The pressure is varied until the change in volume per atom of LiF (rock salt) equals -6.285 % to within 0.200 %. Each run is a calculation with r2SCAN in VASP. The set of admissible settings is restricted to 1.5, 3, 4.5 and 6 GPa.

The search begins at 4.5 GPa, where the result is -4.847 %. The result lies above the target. To establish which way the value moves, a further run is made at 3 GPa. It yields -3.323 %. On a linear estimate from the last two runs, the target lies near 5.9 GPa. The closest setting available is 6 GPa, and the result there is -6.251 %. The result matches the target within the tolerance, and the workflow stops after three runs.